Goal: among 12 films that contain aluminium, find one whose surface energy is 2.076 J/m² within 0.060 J/m². Method: rigid-ion Morse calculations in LAMMPS 22 Jul 2025, one candidate after another. The following table gives the mean nearest-neighbour distance of the candidates, taken from earlier calculations.

```
candidate        crystal structure    film  mean nearest-neighbour distance (Å)
Al2Ge2O7(001)                 C2/c   4.6 Å                                1.648
ScAlMgO4(11-20)                R3m   8.1 Å                                1.895
ScAlO3(001)                   Pnma   5.0 Å                                1.885
Al4GeO8(001)                  C2/m  22.8 Å                                1.753
Al2Si2O7(001)                 C2/c   8.8 Å                                1.606
Al4SiO8(001)                  C2/m   7.4 Å                                1.739
Al2SiGeO7(010)                  Cm   7.9 Å                                1.696
LiAlO2(11-20)                 R-3m   4.2 Å                                1.827
CaAl2O4(010)                P2_1/m   5.7 Å                                1.917
ScZnAlO4(11-20)                R3m   8.0 Å                                1.886
Sr3Al2O6(101)               I4/mmm  11.0 Å                                2.020
Li5AlO4(010)                  Pmmn  12.8 Å                                1.835
```

To decide which candidate to try, we use what is known about films that contain aluminium. Earlier results show that those with a larger mean nearest-neighbour distance mostly have a lower surface energy.

Starting with CaAl2O4(010), we obtain 1.619 J/m². Too low. Following the rule of thumb, we pick LiAlO2(11-20), with a smaller mean nearest-neighbour distance of 1.827 Å. The result is 2.703 J/m². Linear estimate: a mean nearest-neighbour distance of about 1.879 Å. Nearest candidate left: ScAlO3(001), with 1.885 Å. Result: 2.114 J/m². The value is within the tolerance. This crystal is therefore the one sought, and the search ends after three runs.